## Finding the right share of S replaced by Te for a chosen lattice parameter b in AgCSN (R3m)

We want the share of S replaced by Te at which AgCSN (R3m) has a lattice parameter b of 4.334 Å, to within 0.040 Å, and we find it with r2SCAN calculations in the unnamed code. Only 0, 33.3, 66.7 and 100 % are available as settings for the runs.

The first run, at 66.7 %, gives 4.597 Å. The value is above the target, and it is not yet clear which way the setting should change. At 33.3 % the result is 4.441 Å. On a straight line through the last two points, the target sits at about 10 %. The closest setting available is 0 %, with a result of 4.250 Å. No setting hits the target. The target of 4.334 Å lies between the results for 0 % and 33.3 %, two neighbouring settings, yet neither comes within the tolerance. The closest is 0 %, at 4.250 Å. A straight line between the two results would reach the target at about 15 %.